Here is a search problem. For AlGa2In3N6 (P31m), at which strain along [0001] under uniaxial stress does the band gap come to 0.346 eV within 0.020 eV? The runs use PBEsol in the unnamed code. Keep in mind that results can be obtained for -3, -1.5, 0, +1.5 and +3 % only, so those are the settings we can check.

Our first try is at 0 %, and it comes out at 0.563 eV. Too high so far. To see which way the value moves, we make a second run at +1.5 %, which gives 0.457 eV.

A straight line through the last two runs reaches the target at about +3.1 %. The nearest available setting is +3 %, and it gives 0.338 eV. This meets the target of 0.346 eV within the tolerance, which took three runs in all.